Which of the crystals of two elements has the wanted effective electron mass

Among 15 crystals of two elements, we look for an effective electron mass of 0.40 mₑ within 0.05 mₑ. Candidates are run one after another, with WC in FLEUR MaX-R8.1. Geometries were taken from an earlier relaxation with PBE. Here is the band gap of each candidate, taken from earlier calculations.

| candidate | band gap (eV) |
|---|---|
| Na2S (P6_3/mmc) | 1.64 |
| AgCl (rock salt) | 0.72 |
| Sc2O3 (R-3c) | 4.13 |
| AgBr (rock salt) | 0.49 |
| CaS (rock salt) | 2.26 |
| ZrO2 (fluorite) | 3.26 |
| MgO (rock salt) | 4.42 |
| MgTe (zinc blende) | 2.20 |
| AgI (rock salt) | 0.60 |
| Si3N4 (Fd-3m) | 3.20 |
| SiC (zinc blende) | 1.29 |
| AlN (wurtzite) | 3.98 |
| FeS2 (Pnnm) | 0.82 |
| ZnO (rock salt) | 0.70 |
| Hf3N4 (Fd-3m) | 0.84 |

Among crystals of two elements, band gap and effective electron mass mostly rise together: a larger band gap tends to mean a larger effective electron mass. This guides our choice.

For ZrO2, the first candidate, the effective electron mass is 0.80 mₑ.

Above target. MgTe has a smaller band gap, 2.20 eV, and gives 0.16 mₑ.

A line through the last two points suggests a band gap of roughly 2.60 eV. Among those left, CaS is closest at 2.26 eV and gives 0.42 mₑ.

This crystal is the one we were looking for.